Matching a wanted band gap within crystals that contain indium

Using rSCAN in VASP 6.6.1, we calculate the band gap of 8 crystals that contain indium one after the other until one of them comes within 0.050 eV of 0.416 eV. The crystal structures had been relaxed with r2SCAN before these calculations. For every candidate we already know the mean atomic mass, as listed below.

| candidate | mean atomic mass (u) |
|---|---|
| InBN2 (R3m) | 38.4 |
| InBAs2 (R3m) | 68.9 |
| InAgO (Cmme) | 79.6 |
| GaInAsP (R3m) | 72.6 |
| Ga2In2Sb3As (Pm) | 101.2 |
| InSb (zinc blende) | 118.3 |
| In2O3 (R-3c) | 55.5 |
| InBP2 (R3m) | 46.9 |

In crystals that contain indium, as earlier results show, the band gap mostly decreases as the mean atomic mass becomes higher. This served as our guide in the search.

For InAgO, the first candidate, the calculated band gap is 0.000 eV. The result is below the target. We therefore pick In2O3, whose mean atomic mass is lower at 55.5 u, and obtain 1.754 eV. A linear estimate from the last two results gives a mean atomic mass of about 73.9 u. The closest remaining candidate is GaInAsP, at 72.6 u. It gives 0.417 eV. This crystal therefore meets the requirement, which completes the search after three runs.